Which of 10 crystals of the Cu3Au type has a maximum zone-centre phonon frequency without LO shift of 273.4 cm⁻¹, within 5.0 cm⁻¹? Runs with SevenNet-l3i5 in SevenNet 0.13.0 test one candidate at a time. Known mean atomic mass of the candidates:

```
candidate	mean atomic mass (u)
ZnAl3	36.6
Al3Co	35.0
ZnNi3	60.4
ZnAg3	97.2
ZnAu3	164.1
MnPt3	160.0
FeCo3	58.2
MnAg3	94.6
ZnCu3	64.0
ZrNi3	66.8
```

Among crystals of the Cu3Au type, a higher mean atomic mass mostly goes with a lower maximum zone-centre phonon frequency without LO shift, according to earlier results. We use this to choose the next candidate.

ZnNi3 is calculated first. The maximum zone-centre phonon frequency without LO shift is 261.0 cm⁻¹.

The last result is too low, so the search moves to a lower mean atomic mass. FeCo3 (58.2 u) gives 272.3 cm⁻¹.

This crystal is the one sought. The search ends.